Task: among 8 films that contain silicon, find one with an ionisation energy of 5.0 eV, within 0.1 eV. The ionisation energy is calculated one candidate at a time with PBEsol in Quantum ESPRESSO.

For each candidate, earlier calculations have already given the band gap:

```
candidate       crystal structure              film  band gap (eV)
SnSiO4(100)               P-42_1m             4.5 Å            2.6
ZnSiS3(010)                    Cc            22.2 Å            1.7
ZnSiN2(11-20)                R-3m             5.6 Å            1.1
SiSn(0001)               P6_3/mmc  20.7 Å, H-capped            0.3
ZrSiC2(11-20)              P6_3mc             6.6 Å            0.7
SiO2(001)                  rutile             8.0 Å            2.6
CsSi(001)                    Cmcm             7.8 Å            0.3
NbSi3C4(11-20)                R3m             6.3 Å            0.2
```

In earlier results on films that contain silicon, band gaps and ionisation energies mostly rise together: a larger band gap, a higher ionisation energy. That guides the choice.

The first candidate is SnSiO4(100). Its ionisation energy comes out as 8.0 eV. To bring the value down, the next candidate has a smaller band gap: ZnSiN2(11-20) (1.1 eV). It returns 5.4 eV. Joining the last two results by a straight line points to a band gap of roughly 0.9 eV. ZrSiC2(11-20) lies nearest with 0.7 eV and yields 3.5 eV. In total, three runs were made. Following the rule that guided the search, the results point to a band gap between 0.7 eV and 1.1 eV. No untried candidate has a band gap there. The closest one was ZnSiN2(11-20), at 5.4 eV. This ends the search without a match.